The task is to identify, among 12 crystals that contain palladium, a crystal whose maximum zone-centre phonon frequency without LO shift equals 134.35 cm⁻¹ within 9.00 cm⁻¹. Calculations are performed with PBE in CP2K 2026.2 for one candidate at a time. Values of the mean nearest-neighbour distance from earlier calculations are available for all candidates and are listed below.

| candidate | structure | mean nearest-neighbour distance (Å) |
|---|---|---|
| Pd2Si | antifluorite | 2.4879 |
| Ag2PdH4 | I4/mmm | 1.8684 |
| PdSb | NiAs type | 2.8071 |
| PdIrSi2 | Pmm2 | 2.4621 |
| PdPtSi | P-62m | 2.4618 |
| AlPd | CsCl type | 2.6707 |
| Pd2TeSe | P-6m2 | 2.7582 |
| YInPd | half-Heusler | 2.9013 |
| PdIrGe | P4/nmm | 2.4575 |
| HgPdPb4 | I422 | 3.0833 |
| Pd3Ir | Cu3Au type | 2.7742 |
| PdTe2 | Pa-3 | 2.7881 |

Earlier results for crystals that contain palladium show that those with a larger mean nearest-neighbour distance mostly have a lower maximum zone-centre phonon frequency without LO shift, and this guides the choice of the next candidate.

The calculation for PdSb, the first candidate, yields 183.01 cm⁻¹. To bring the value down toward the target, a crystal with a larger mean nearest-neighbour distance is chosen next: YInPd, at 2.9013 Å, which gives 148.36 cm⁻¹. The straight line through the last two results hits the target near 2.9394 Å in mean nearest-neighbour distance. Of the crystals left, HgPdPb4 is nearest, with 3.0833 Å. It comes out at 133.89 cm⁻¹. The crystal therefore matches the target within the tolerance and is the one the search was looking for.